The question in this section is which of 13 crystals that contain silicon has a density of 4.49 g/cm³, to within 0.30 g/cm³. The density was calculated one candidate at a time with AM05 in SIESTA 5.4.2.

The mean atomic mass was already available for all the candidates and is listed below.

```
candidate,mean atomic mass (u)
Ti3Nb3Si2C4 (P3m1),43.9
WSiGe (I4mm),94.9
RuSi (CsCl type),64.6
Si3N4 (I-43d),20.0
MgSiO3 (C2/m),20.1
SiC (R-3m),20.0
OsSi (P2_13),109.2
HfSiO4 (Cmmm),45.1
HfSiO4 (P-4m2),45.1
TiVSi2Ge2 (F222),50.0
Ca6SiSnO2 (Fm-3m),41.9
CdSiN2 (R-3m),42.1
SiCO4 (F-43m),17.3
```

The choice of candidates was guided by earlier results for crystals that contain silicon, in which a higher mean atomic mass is mostly accompanied by a higher density.

The calculation for WSiGe, the first candidate, gives 11.11 g/cm³. As this is too high, a crystal with a lower mean atomic mass was needed, and Ca6SiSnO2, at 41.9 u, gives 3.28 g/cm³. The last two results give a linear estimate of about 50.1 u for the mean atomic mass. Among those left, TiVSi2Ge2 comes nearest at 50.0 u, and its result is 5.95 g/cm³. Since the result is too high, I moved to CdSiN2, whose mean atomic mass is lower at 42.1 u, and this gives 4.60 g/cm³. This is within the tolerance, so this crystal is the one that was being looked for.